Which of 10 films that contain gallium has a band gap of 1.282 eV, within 0.070 eV? The band gap is calculated with r2SCAN in the unnamed plane-wave code, one candidate at a time. The table lists the mean nearest-neighbour distance of each candidate from earlier calculations.

```json
[
  {"candidate": "Ti2Ga(10-10)", "crystal structure": "–", "film": "8 Å, Ga at the surface", "mean nearest-neighbour distance (Å)": 2.5922},
  {"candidate": "Sc4AlGaN6(010)", "crystal structure": "C2/m", "film": "13.8 Å", "mean nearest-neighbour distance (Å)": 2.1020},
  {"candidate": "AlGaIn2P4(010)", "crystal structure": "Cm", "film": "10.1 Å", "mean nearest-neighbour distance (Å)": 2.3956},
  {"candidate": "AlGa3P2N2(010)", "crystal structure": "Cm", "film": "8.8 Å", "mean nearest-neighbour distance (Å)": 2.0055},
  {"candidate": "ThGaRh(10-10)", "crystal structure": "P-62m", "film": "18.4 Å", "mean nearest-neighbour distance (Å)": 2.7499},
  {"candidate": "YGaPt2(11-20)", "crystal structure": "P6_3/mmc", "film": "10.8 Å", "mean nearest-neighbour distance (Å)": 2.6548},
  {"candidate": "GaInSbN(11-20)", "crystal structure": "R3m", "film": "7.7 Å", "mean nearest-neighbour distance (Å)": 2.1366},
  {"candidate": "GaAg2BS4(100)", "crystal structure": "I-4", "film": "8.2 Å", "mean nearest-neighbour distance (Å)": 2.0965},
  {"candidate": "CaGaIn(10-10)", "crystal structure": "–", "film": "8 Å, In at the surface", "mean nearest-neighbour distance (Å)": 2.9213},
  {"candidate": "GaInAsP(010)", "crystal structure": "Cm", "film": "10.3 Å", "mean nearest-neighbour distance (Å)": 2.4288}
]
```

For films that contain gallium, mean nearest-neighbour distance and band gap mostly move in opposite directions in earlier results. A larger mean nearest-neighbour distance thus points to a smaller band gap. This rule is limited to films that contain gallium.

First comes CaGaIn(10-10). The calculated band gap is 0.000 eV. Too low. Next comes GaInAsP(010), whose mean nearest-neighbour distance is smaller at 2.4288 Å. Its result is 1.542 eV. A linear estimate from the last two results points to a mean nearest-neighbour distance of about 2.5118 Å. The closest candidate left is Ti2Ga(10-10), with 2.5922 Å. Its result is 0.000 eV. The range from 2.4288 Å to 2.5922 Å is where the wanted mean nearest-neighbour distance should lie. That range follows from the results so far and the rule that guided the search. It contains no untried candidate. The closest result was 1.542 eV, for GaInAsP(010). The search ends here without a match.